Our search covers 11 crystals with the antifluorite structure. The target is an elastic constant C12 of 62.95 GPa with a tolerance of 4.00 GPa. Each step is one calculation with SevenNet-l3i5 in SevenNet 0.13.0. Earlier calculations provide a useful starting point. The table lists the mean nearest-neighbour distance of every candidate.

```
candidate,mean nearest-neighbour distance (Å)
Pt2Si,2.49
Ga2Au,2.69
Ti2Ni,2.52
Cu2Te,2.66
Cu2S,2.40
Cu2Se,2.52
Al2Au,2.63
Al2Mo,2.65
Ca2Si,3.11
Ni2Si,2.30
Ba2Si,3.50
```

Among crystals with the antifluorite structure, a larger mean nearest-neighbour distance has mostly gone with a lower elastic constant C12 in earlier results. This helps us decide which candidate to try.

The first candidate is Pt2Si, which gives 203.35 GPa. We are above the target, so the next crystal should have a larger mean nearest-neighbour distance. Ba2Si fits, with 3.50 Å, and gives 12.91 GPa. The last two results define a straight line. It reaches the target at a mean nearest-neighbour distance of roughly 3.23 Å, so we take Ca2Si, with 3.11 Å. The result is 17.53 GPa. We are below the target, so the next crystal should have a smaller mean nearest-neighbour distance. Ga2Au fits, with 2.69 Å, and gives 65.70 GPa. That value is near enough to the target, and we stop here with this crystal.